This section looks for the share of I replaced by Br that gives NaI (rock salt) a density of 3.664 g/cm³, allowing a tolerance of 0.030 g/cm³. The calculations were carried out with PBEsol in Quantum ESPRESSO 7.5. The calculations were limited to the settings 0, 25, 50, 75 and 100 %. Any answer therefore refers to one of these values rather than to a point in between.

A first run was made at 75 %, and the result is 3.398 g/cm³. The value is below the target, but with only one result the direction is unclear, so I tried 25 % next, which gives 3.654 g/cm³. Since this is within the tolerance, the search stopped at this point, having taken two runs.